Finding the pressure at which K2Te (antifluorite) reaches a target minimum direct gap

The aim of this numerical experiment is to find the pressure at which the minimum direct gap of K2Te (antifluorite) reaches 2.526 eV, within 0.030 eV, using PBEsol calculations in PySCF 2.15.1. The geometries entering the calculations had been obtained earlier by relaxation with r2SCAN. The setup permits computations at 0, 1, 2, 3 and 4 GPa, and no further settings are included in the series.

At 2 GPa, the starting point of the search, the result is 2.396 eV. Because the value is too low and the direction of the change is not yet known, a second calculation is carried out at 1 GPa, giving 2.253 eV. From a straight line through the last two points, the target should lie at about 2.9 GPa. The closest setting that can be used is 3 GPa, which yields 2.523 eV. This lies within the tolerance around the target of 2.526 eV, so the search ends here after three runs.